At which biaxial strain in the (010) plane does the strain normal to the plane of Sc4AlN5 (C2/m) reach 1.0 %, within 0.1 %? We answer this with calculations using PET-OMat-S in UPET. The available settings are -2, -1, +1 and +2 %, and runs can only be done at these values.

At +2 %, the first calculation gives −0.8 %. Our result is too low, so we need to move the setting. We know that a crystal that is stretched in a plane usually gets thinner across it. That points us to −1 %, which gives 0.5 %. A straight line through the last two runs reaches the target at about −2.2 %. The nearest setting available is −2 %, and it gives 1.0 %. That is close enough to the target of 1.0 %, so the search stops here after three runs.

The table below lists every run described above, in the order in which it was made.

| strain (%) | normal strain (%) |
|---|---|
| 2 | −0.8 |
| −1 | 0.5 |
| −2 | 1.0 |